## Finding the biaxial strain in the (11-20) plane that gives RbYS2 (R-3m) a set minimum optical phonon frequency

At which biaxial strain in the (11-20) plane would the minimum optical phonon frequency of RbYS2 (R-3m) come to 71 cm⁻¹, within 1 cm⁻¹? We answered this with PBEsol runs in SIESTA 5.4.2. Runs were possible only at -2, -1, 0, +1 and +2 %.

We started at 0 %, which gave 78 cm⁻¹. As the value was too high and the direction unclear, we made a second run at +1 %. The result was 75 cm⁻¹.

A straight line through the last two runs reached the target at about +2.3 %. The nearest available setting was +2 %, which gave 71 cm⁻¹. This was within the tolerance, and the search ended after three runs.